Among 12 crystals that contain silicon, I looked for one with a density of 3.26 g/cm³, within 0.20 g/cm³, calculating one at a time with PET-OMat-S in UPET. The table gives the mean atomic mass, known beforehand, for each candidate.

| candidate | structure | mean atomic mass (u) |
|---|---|---|
| ZrIrSi2 | Pmn2_1 | 84.9 |
| SiC | wurtzite | 20.0 |
| Nd2NiSi3 | P-6m2 | 71.9 |
| CrRu3Si4 | R3 | 58.4 |
| TmFe2Si2 | I4/mmm | 67.4 |
| Co3NiRuSi10 | Cm | 41.2 |
| Zr2TaSi2 | P4/mbm | 83.9 |
| Ti2SiGe3 | C2 | 57.0 |
| VSi2 | P6_222 | 35.7 |
| GeSiC2 | P-4m2 | 31.2 |
| SiGe2 | P-3m1 | 57.8 |
| Ti3Pt3Si2Ge | P-62m | 95.3 |

To choose, I relied on what earlier results show for crystals that contain silicon: where the mean atomic mass is higher, the density is mostly higher too. GeSiC2 came first and gave 4.58 g/cm³. Since the result was too high, I moved to a crystal with a lower mean atomic mass, SiC (20.0 u), and got 3.17 g/cm³. That matches the target of 3.26 g/cm³, so the search among the crystals ended here after two runs.